Using PET-OMAD-S in UPET, we calculate the Young's modulus of 10 crystals that contain barium one by one until we find a value within 1.00 GPa of 30.69 GPa. For each candidate we already have the mean nearest-neighbour distance from previous calculations, as listed here:

| candidate | structure | mean nearest-neighbour distance (Å) |
|---|---|---|
| BaICl | P4/nmm | 3.2375 |
| BaTaTe3 | P6_3/mmc | 2.9753 |
| BaPb3Se4 | Pm-3m | 3.1174 |
| Ba2Ag2CS | P-6m2 | 2.6798 |
| Ba2SnO4 | I4/mmm | 2.2249 |
| BaSrPI | R3m | 3.1660 |
| Ba2Hg | I4/mmm | 3.5092 |
| BaMo2PbO8 | I-4 | 1.9247 |
| BaNbAg2Sb4 | P4mm | 2.9219 |
| BaClF | P4/nmm | 2.8131 |

Among crystals that contain barium, a larger mean nearest-neighbour distance has mostly gone with a lower Young's modulus in earlier results, and this guides which candidate to try next.

The first candidate is Ba2Ag2CS, and its Young's modulus comes out at 49.94 GPa. Since the value is too high, the next choice is BaTaTe3, whose mean nearest-neighbour distance of 2.9753 Å is larger. It yields 38.15 GPa. According to a straight line through the two most recent results, the target corresponds to a mean nearest-neighbour distance of about 3.1623 Å. The candidate closest to this value is BaSrPI, with 3.1660 Å, and it produces 39.42 GPa. BaSrPI went the wrong way, contrary to the rule of thumb. Clearly the mean nearest-neighbour distance does not decide everything here, and we carry on. Since the value is too high, the next choice is BaICl, whose mean nearest-neighbour distance of 3.2375 Å is larger. It yields 30.85 GPa. This crystal falls within the tolerance of the target, so the search ends with it.